For MgO (rock salt), the pressure is to be found at which the band gap comes to 5.01 eV ± 0.02 eV. Each setting is calculated with PBEsol in GPAW. The structures used here had been relaxed beforehand with a different method, r2SCAN. Calculations are available only at the following settings: 0, 3, 6 and 9 GPa.

We begin at 0 GPa, which yields 4.70 eV. At the outer end of the range, the first run fell short of the target. This leaves one direction open, and the protocol continues with 3 GPa. The value obtained there is 4.86 eV.

The last two runs, joined by a straight line, point to roughly 5.8 GPa. The closest setting that can be used is 6 GPa, and it yields 5.02 eV. This value satisfies the tolerance, so the protocol stops at this point.